Which pressure gives the target lattice parameter a for Li2TiWO6 (R3)

To find out which pressure brought the lattice parameter a of Li2TiWO6 (R3) to 5.110 Å (within 0.008 Å), I did a series of calculations in GPAW 26.7.0 with PBE. Runs were possible at 0, 3, 6 and 9 GPa and at no other settings.

I started at 0 GPa, which gave 5.125 Å. Since pressure usually shortens the lattice parameters and the current value was too high, the next run went to 6 GPa. That run gave 5.054 Å. The target was bracketed by the runs at 0 GPa and 6 GPa. A run at 3 GPa, between those, gave 5.087 Å. In the end there was no suitable setting. The target of 5.110 Å fell between the results of 0 GPa and 3 GPa, adjacent settings whose values both lay outside the tolerance. The nearer one was 0 GPa, with 5.125 Å, and a linear estimate placed the target near 1.2 GPa.